## Searching films with (110) faces for a chosen electron affinity

Which of 10 films with (110) faces has an electron affinity of 3.7 eV, within 0.1 eV? We answer this by calculating the electron affinity with PBE in Quantum ESPRESSO, one candidate after the other.

Earlier calculations have already provided the band gap of these candidates. They are listed here.

```
candidate      crystal structure                     film  band gap (eV)
Al3SbAs2(110)                  –  12 Å, Sb at the surface           0.52
Mg3Zn2O5(110)             I4/mmm                    6.4 Å           2.10
HfSiO4(110)                F-43m                    5.9 Å           4.55
AlCuTe2(110)               I-42d                   10.8 Å           0.94
Mg7Zn2O9(110)                  –  14 Å, Zn at the surface           1.25
CdO(110)             zinc blende                   14.6 Å           0.35
Ge(110)                     Ia-3          7.5 Å, H-capped           0.50
HfSiTe4(110)              Cmc2_1                    3.8 Å           1.41
MgHfN2(110)                I-42d                    6.9 Å           1.11
SnS(110)                    Pnma                    3.8 Å           1.04
```

For films with (110) faces, earlier results suggest that the electron affinity is mostly smaller when the band gap is larger. The choice of candidates follows this trend. For the first candidate, SnS(110), the calculation gives 4.2 eV. The result is above the target. We move to a crystal with a larger band gap, HfSiTe4(110) at 1.41 eV, and obtain 3.7 eV. That settles it after two runs: this crystal is the one we were looking for.